The task is to find the share of Hf replaced by Al at which HfB2 (P6/mmm) has a shear modulus of 177.0 GPa, to within 5.0 GPa. The answer is sought through PET-OMAD-S calculations in UPET 0.3.1. Runs can be performed only at 0, 25, 50, 75 and 100 %.

The initial run is made at 100 % and gives 104.8 GPa.

The search began at the end of the range. That first value was too low. So the remaining settings all lie on one side. Next comes 50 %, which gives 142.7 GPa.

Drawing a straight line through the two latest results gives roughly 5 %. The run is made at 0 %, the nearest available, and returns 207.8 GPa.

A straight line through the last two runs reaches the target at about 24 %. The nearest available setting, 25 %, gives 178.6 GPa.

The result meets the target within the tolerance, and the search stops here, after four runs.